Finding the biaxial strain in the (11-20) plane that gives MgZnCdO3 (P3m1) a chosen in-plane stress

Calculations with PBEsol in VASP 6.6.1 are used to answer one question: at which biaxial strain in the (11-20) plane does MgZnCdO3 (P3m1) reach an in-plane stress of -2.71 GPa, within 0.60 GPa? The available settings are limited to -2, -1, +1 and +2 %. Other settings cannot be computed.

Our first run is at +1 %. It yields 2.69 GPa.

Here the result is too high. Since more stretching needs more tensile stress, we can tell where to look rather than guess. The next run uses -1 %, and it yields -2.83 GPa.

That is close enough to -2.71 GPa, and we can stop here.

An interpolation between the runs puts the exact value of -2.71 GPa at about -0.96 %.